We looked for the biaxial strain in the (0001) plane at which the strain normal to the plane of CdSiAs2 (R3m) comes to -0.8 %, give or take 0.2 %. All runs were done with PBEsol in GPAW 26.7.0. Runs exist for -2.4, -1.2, +1.2 and +2.4 % and for no other settings.

Starting at -1.2 %, we get 0.8 %.

The value so far is too high. Since a crystal that is stretched in a plane usually gets thinner across it, the next setting to try is +1.2 %, which gives -0.9 %. This lands within the tolerance around the target of -0.8 %, so no further runs are needed.